The question was which pressure gave CoNi3Si3Ge (Pm) a density of 6.976 g/cm³, within 0.010 g/cm³. It was answered with calculations using PBEsol in the unnamed code. Runs were possible only at the following settings: 0, 1.5, 3 and 6 GPa.

The search began at 0 GPa, which gave 6.763 g/cm³. The current value was too low, and pressure raises the density. Accordingly, 3 GPa was chosen as the next setting. Its run gave 6.870 g/cm³. From the last two runs, a linear estimate placed the target near 6.0 GPa. The nearest available setting, 6 GPa, gave 6.971 g/cm³. This met the tolerance, and no further runs were needed. In total, three runs were made.